**SrTiO3 (cubic perovskite): adjusting the pressure to obtain a set density**

I wanted to know at which pressure the density of SrTiO3 (cubic perovskite) would come to 5.131 g/cm³, within 0.008 g/cm³. This was worked out with rigid-ion Morse calculations in LAMMPS. Calculations could be done only for the settings 0, 1.5, 3, 4.5 and 6 GPa, and no values between or beyond these were available.

The first run, at 0 GPa, gave 5.048 g/cm³.

At this point the value was too low. From physics, pressure raises the density. Following this, 1.5 GPa was run next and gave 5.092 g/cm³.

The last two runs, joined by a straight line, pointed to about 2.8 GPa. Since the nearest available setting was 3 GPa, the run was made there. It gave 5.135 g/cm³.

Since this lay within the tolerance, no further runs were needed, and three runs had been made in total.